The task: find, among 13 crystals that contain sulfur, a crystal whose density equals 6.8 g/cm³ to within 0.2 g/cm³. PBEsol calculations in GPAW 26.7.0 handle one candidate at a time.

The table below lists the known mean atomic mass of each candidate.

```
candidate     structure  mean atomic mass (u)
Ag8S              F-43m                  99.4
Zn2SeS           Pmn2_1                  60.4
CsLiS          P6_3/mmc                  57.3
Sn4TeSeS2          Cmmm                  93.2
Zn2CdHg2PbS6         P1                  87.0
NaBiS2            P-6m2                  74.0
Na2SrSiS4       P-42_1m                  36.2
HgS              P3_221                 116.3
ZrHfSiGeS2         Pmm2                  72.4
NaLiS2         P6_3/mmc                  23.5
Mn2SeS             R-3m                  55.2
Y3AgTeSeS3          P-6                  75.3
BeHg2SeS2         I-4m2                  92.2
```

Among crystals that contain sulfur, a higher mean atomic mass mostly goes with a higher density, according to earlier results. This guides our choice of candidates.

First we compute HgS and find a density of 8.4 g/cm³. The result exceeds the target. Next comes Ag8S, whose mean atomic mass is lower at 99.4 u, and it yields 8.5 g/cm³. This result for Ag8S departs from the target despite its mean atomic mass, so the rule of thumb has limits. The search goes on. We need a lower mean atomic mass and take Y3AgTeSeS3, with 75.3 u. It returns 3.5 g/cm³. A straight line through the last two results places the target at a mean atomic mass of about 91.2 u. Among the remaining candidates, BeHg2SeS2 comes nearest, with 92.2 u, and gives 6.9 g/cm³. That matches the target 6.8 g/cm³ within the tolerance, and the search stops at this crystal after four runs.